We are given 10 crystals of three elements and need one with a minimum direct gap of 0.32 eV, to within 0.08 eV. Candidates are calculated one by one using PBE in SIESTA. The crystal structures used here had previously been relaxed with PBEsol.

The mean atomic mass of each candidate is already known and listed below.

| candidate | structure | mean atomic mass (u) |
|---|---|---|
| In2CdSe4 | Aem2 | 94.0 |
| ScNbO4 | P2_1 | 33.6 |
| Li2HfF6 | P-31m | 34.0 |
| VInC2 | P6_3mc | 47.4 |
| TiSO5 | Pnma | 22.8 |
| Ti3SiO8 | R-3 | 25.0 |
| NaInS2 | I-42d | 50.5 |
| Si3SnO8 | P2/m | 27.6 |
| Ru4Si3Ge | R3 | 70.1 |
| AlInO3 | R32 | 38.0 |

Since earlier results for crystals of three elements show that a higher mean atomic mass mostly comes with a smaller minimum direct gap, the mean atomic mass serves as a guide.

1. The first candidate is Si3SnO8, whose minimum direct gap comes out as 2.85 eV.
2. To bring the result down, the search picks a crystal with a higher mean atomic mass: NaInS2 (50.5 u). It gives 2.17 eV.
3. Too high, then. Next is Ru4Si3Ge, whose mean atomic mass of 70.1 u is higher, and it yields 0.29 eV.

With this crystal the search ends after three runs.